# Control of Fermi velocity in Cr2HF (P-4m2) by pressure

At what pressure does the Fermi velocity of Cr2HF (P-4m2) reach 1.69 ×10⁵ m/s, within 0.01 ×10⁵ m/s? Calculations with PBE in FLEUR are used to answer this. The available settings are limited to 0, 1.5, 3 and 6 GPa.

The search begins at 0 GPa, with a result of 1.51 ×10⁵ m/s.

The first run sat at the limit of the available settings and fell short of the target. The next run, with 3 GPa, gives 1.69 ×10⁵ m/s. With 1.69 ×10⁵ m/s at 3 GPa, the target of 1.69 ×10⁵ m/s is met after two runs.